Finding the strain along [0001] under uniaxial stress that gives GaInCuO4 (R3m) the wanted uniaxial stress

This part concerns GaInCuO4 (R3m). Using SevenNet-l3i5 calculations in SevenNet, I search for the strain along [0001] under uniaxial stress at which its uniaxial stress is -0.75 GPa, give or take 0.10 GPa. Runs are possible only at -2, -1, +1 and +2 %, so the answer has to come from these settings.

I started at +1 %, which gives 0.56 GPa. The value so far was too high. Since more stretching needs more tensile stress, I moved to -1 %, on the side this points to, and obtained -0.69 GPa. Since this is within the tolerance, no further runs were needed.